The aim is to set the thickness of a film with (111) faces so that Rb2TiCl6 (Fm-3m) reaches a band gap of 2.21 eV, to within 0.01 eV. Calculations with PBEsol in GPAW 26.7.0 are used for this. Calculations can be run at 5.7, 11.4, 17.1 and 22.8 Å, and at no other setting.

The first run is at 5.7 Å. It gives 2.30 eV. Starting at an extreme setting gave a value that was too high. Only one direction is now open. The next run uses 17.1 Å and returns 2.17 eV. The runs at 5.7 Å and 17.1 Å lie on either side of the target. A run at 11.4 Å, in between, gives 2.21 eV. The result falls within the tolerance. No further runs are needed.

The table below lists every run described above, in the order in which they were made.

```
thickness (Å)  band gap (eV)
5.7                     2.30
17.1                    2.17
11.4                    2.21
```